Target: a minimum direct gap of 2.874 eV ± 0.020 eV for Ba2TaBiO6 (C2/m). Parameter varied: strain along [010] under uniaxial stress. Method: r2SCAN, VASP 6.6.1. The protocol allows calculations at -4.5, -3, -1.5 and 0 % and at no intermediate or further settings.

An initial run at -4.5 % returns 2.580 eV.

Since the result at the extreme setting was already too low, the search continues on the one remaining side with -3 %, which gives 2.681 eV.

Drawing a straight line through the two latest results puts the target near -0.1 %, so the next run is at 0 %. It gives 2.886 eV.

The value is within the tolerance, which ends the search after three runs.